**Searching among crystals of space group Fm-3m that contain chlorine for a crystal with a chosen electronic permittivity**

Calculations at the PBE level in VASP 6.6.1 are used here to find, one by one, which of 15 crystals of space group Fm-3m that contain chlorine has an electronic permittivity of 3.155, within 0.050.

Earlier calculations already provide band gap for all candidates, summarised in this table.

| candidate | band gap (eV) |
|---|---|
| Cs2GeCl6 | 2.2 |
| Na2TiCl6 | 2.0 |
| Rb2TeCl6 | 2.7 |
| Rb2SnCl6 | 2.5 |
| Cs2TeCl6 | 2.8 |
| Rb2TiCl6 | 2.2 |
| Cs2LiInCl6 | 2.8 |
| Cs2HfCl6 | 4.2 |
| Cs2PdCl6 | 1.4 |
| Li6CdCl8 | 4.2 |
| Cs2NaYCl6 | 5.1 |
| Cs2AgBiCl6 | 1.8 |
| YTl2AuCl6 | 2.1 |
| Cs2YAgCl6 | 3.7 |
| Cs2LiLaCl6 | 4.6 |

Guiding the choice is a rule from earlier results for crystals of space group Fm-3m that contain chlorine: as band gap rises, electronic permittivity mostly falls. A first calculation on Cs2HfCl6 yields 2.702. Since the result is too low, Cs2TeCl6 is chosen next for its smaller band gap of 2.8 eV, and it gives 3.031. Too low. Next is Rb2SnCl6, whose band gap of 2.5 eV is smaller, with a result of 2.728. The result for Rb2SnCl6 moved away from the target, against the rule of thumb, so band gap is not all that counts. The search goes on. Since the result is too low, Cs2PdCl6 is chosen next for its smaller band gap of 1.4 eV, and it gives 3.130. The search is complete after four runs, since this crystal meets the target.